# Matching a required density within crystals of two elements

Candidates: 11 crystals of two elements. The density of each is calculated in turn with PET-OMAD-S in UPET until one reaches 10.19 g/cm³ within 0.40 g/cm³. Known mean atomic mass for all candidates:

```
candidate  structure  mean atomic mass (u)
Cu3S2           P4mm                  51.0
Nb4W5          P-3m1                 143.4
Mg3Au       P6_3/mmc                  67.5
ZrO2        fluorite                  41.1
MgTe        P6_3/mmc                  76.0
WSi2          P6_422                  80.0
TiGa          P4/mmm                  58.8
TaCo3           R-3m                  89.4
CuAg            R-3m                  85.7
AgMo3          Pm-3n                  98.9
Li2Sn       P6_3/mmc                  44.2
```

Earlier results for crystals of two elements show that a higher mean atomic mass mostly goes with a higher density. This guides the choice among crystals of two elements.

First run: AgMo3, giving 10.65 g/cm³. Since the value exceeds the target, TaCo3 is chosen next for its lower mean atomic mass of 89.4 u. Result: 12.89 g/cm³. Against the rule of thumb, TaCo3 moved the result away from the target. The mean atomic mass does not determine the outcome alone. The search goes on. To bring the value down, a crystal with a lower mean atomic mass is taken: TiGa, at 58.8 u. Its result is 6.46 g/cm³. Joining the last two results by a straight line gives a mean atomic mass of roughly 76.6 u for the target. The closest candidate left is MgTe, with 76.0 u. It gives 4.03 g/cm³. The rule of thumb fails for MgTe, whose result moved away from the target. The mean atomic mass is not the sole influence. Further candidates follow. To raise the value, a crystal with a higher mean atomic mass is taken: CuAg, at 85.7 u. Its result is 10.04 g/cm³. The target of 10.19 g/cm³ is met by this crystal, and the search stops here.